Among 12 crystals that contain hafnium, we searched for one with a density of 12.249 g/cm³, within 0.200 g/cm³, calculating the density with PBEsol in GPAW for one candidate at a time.

For all candidates, the mean atomic mass was available beforehand and is listed below.

```
candidate             mean atomic mass (u)
HfMo (WC type)                       137.2
HfVSiGe (Pmm2)                        82.5
Hf2TiVN4 (Cmmm)                       64.0
Zr3HfSe8 (P-43m)                      90.3
HfMoB4 (Pmmm)                         52.9
ZrHfIn6 (I4mm)                       119.8
HfTi3Nb2N6 (P4/mmm)                   49.3
HfMoS4 (P-4m2)                        67.1
Hf3WO8 (P-4m2)                        70.6
HfTi2GeO8 (Pmm2)                      39.6
Zr3Hf3Al6C10 (P-3m1)                  49.6
HfTi2NbO8 (Pmmm)                      41.3
```

Previous results on crystals that contain hafnium showed the mean atomic mass and the density mostly rising together, those with a higher mean atomic mass having a higher density. This guided the search.

The calculation for HfVSiGe, the first candidate, yielded 8.673 g/cm³. Since the value fell short of the target, the next candidate was chosen with a higher mean atomic mass. The calculation for HfMo (137.2 u) yielded 12.313 g/cm³. This crystal was accordingly the one sought, and no further candidates were examined after two runs.